### Tuning the density of Sc2SiGeO7 (Cm) by biaxial strain in the (010) plane

At which biaxial strain in the (010) plane does Sc2SiGeO7 (Cm) have a density of 3.802 g/cm³? Tolerance 0.004 g/cm³. Runs use PET-OMAD-S in UPET 0.3.1. Settings are limited to 0, +0.8, +1.6 and +2.4 %. Other values cannot be run.

Initial setting 0 %. Got 3.830 g/cm³.
+1.6 % is next, because stretching a crystal usually lowers its density and the value so far is too high. It gives 3.777 g/cm³.
A line through the last two points hits the target near +0.85 %. Closest option is +0.8 %. Got 3.803 g/cm³.
3.803 g/cm³ at +0.8 %. Close enough to 3.802 g/cm³. Search finished after three runs.